**Finding the wanted minimum direct gap among crystals of two elements**

Using LDA in the unnamed plane-wave code, we calculate the minimum direct gap of 11 crystals of two elements one at a time until one lies within 0.1 eV of 2.2 eV.

The table below lists the mean nearest-neighbour distance of each candidate from earlier calculations.

| candidate | mean nearest-neighbour distance (Å) |
|---|---|
| Li3Sb (P6_3/mmc) | 2.63 |
| SiS2 (I-42d) | 2.13 |
| InSe (R3m) | 2.62 |
| CeO2 (fluorite) | 2.32 |
| Si7Ge3 (Cm) | 2.35 |
| Sc2O3 (R-3c) | 2.04 |
| Al2O3 (R-3c) | 1.84 |
| ZnO (wurtzite) | 1.94 |
| WS2 (R3m) | 2.39 |
| TiO2 (rutile) | 1.93 |
| Ga2O3 (R-3c) | 1.91 |

Earlier results for crystals of two elements suggest a rule. Those with a larger mean nearest-neighbour distance mostly show a smaller minimum direct gap, and this steers the choice.

For SiS2, the first candidate, the calculation gives 2.7 eV. The result exceeds the target. We pick a crystal with a larger mean nearest-neighbour distance, Si7Ge3 at 2.35 Å, and obtain 0.8 eV. We need a higher value and therefore a smaller mean nearest-neighbour distance. The next candidate, CeO2 (2.32 Å), yields 2.1 eV. The search ends with this crystal, which meets the target after three runs.